Calculations with r2SCAN in VASP are used to search 12 crystals of space group Cm for a formation energy of -0.646 eV/atom, within 0.100 eV/atom. One candidate is calculated at a time. The candidates and their mean nearest-neighbour distance, as obtained in earlier calculations, are listed in the table below.

```json
[
  {"candidate": "CdSiO3", "mean nearest-neighbour distance (Å)": 1.80},
  {"candidate": "Ga7Ge5", "mean nearest-neighbour distance (Å)": 2.64},
  {"candidate": "LaY2Sc3O9", "mean nearest-neighbour distance (Å)": 2.14},
  {"candidate": "W5Mo2C7", "mean nearest-neighbour distance (Å)": 2.20},
  {"candidate": "TaNbWMoAs8", "mean nearest-neighbour distance (Å)": 2.58},
  {"candidate": "HfAl4Si2GeO14", "mean nearest-neighbour distance (Å)": 1.72},
  {"candidate": "Hf5P2CN2", "mean nearest-neighbour distance (Å)": 2.28},
  {"candidate": "Al4SbN3", "mean nearest-neighbour distance (Å)": 1.97},
  {"candidate": "AlGaIn3AsP4", "mean nearest-neighbour distance (Å)": 2.43},
  {"candidate": "CoNiRu2Si8", "mean nearest-neighbour distance (Å)": 2.31},
  {"candidate": "Zn3CdHg2S6", "mean nearest-neighbour distance (Å)": 2.39},
  {"candidate": "NaLaZrHfO6", "mean nearest-neighbour distance (Å)": 2.13}
]
```

Previous results for crystals of space group Cm suggest that a larger mean nearest-neighbour distance is mostly accompanied by a higher formation energy. The next candidate is chosen on this basis. The first candidate is NaLaZrHfO6, whose formation energy comes out as -3.566 eV/atom. To raise the result, the next crystal has a larger mean nearest-neighbour distance: Ga7Ge5, at 2.64 Å. Its calculation gives 0.213 eV/atom. Drawing a straight line through the two most recent results gives a mean nearest-neighbour distance of roughly 2.52 Å. Among those left, TaNbWMoAs8 (2.58 Å) is nearest and yields -0.374 eV/atom. To lower the result, the next crystal has a smaller mean nearest-neighbour distance: Zn3CdHg2S6, at 2.39 Å. Its calculation gives -0.651 eV/atom. This is the crystal that was sought, and the search ends.